Searching among crystals of four elements for a given effective electron mass

We now seek, among 11 crystals of four elements, a crystal with an effective electron mass of 0.40 mₑ, allowing 0.05 mₑ. The effective electron mass is obtained with PBE in VASP for one candidate after another. We begin from the band gap of the candidates, available from earlier calculations and listed below.

```
candidate	structure	band gap (eV)
Sr2YInTe5	Cmc2_1	0.850
LaCuSbCl	R3m	1.455
LaTi2AuO6	P4/mmm	0.985
Ag6MoSiO8	R3	0.843
Sr2HfTiO6	Fm-3m	2.471
CsRb3Br2F2	I4/mmm	4.139
Sc2AlGaS6	R3	1.483
SrZrAl2O6	P-3m1	2.308
KYSn2O6	P4/mmm	1.188
LiInTl2Cl6	P-3m1	3.564
KNa2Au3Sb2	R3m	0.362
```

In earlier results for crystals of four elements, the crystals whose band gap is larger mostly have an effective electron mass that is larger. This trend guides the choice.

1. We begin with KNa2Au3Sb2 and obtain 0.11 mₑ.
2. Since the value is too low, the next candidate is LaTi2AuO6, with a larger band gap of 0.985 eV. Its result is 0.42 mₑ.

Since the result is within the tolerance, the search has found its crystal.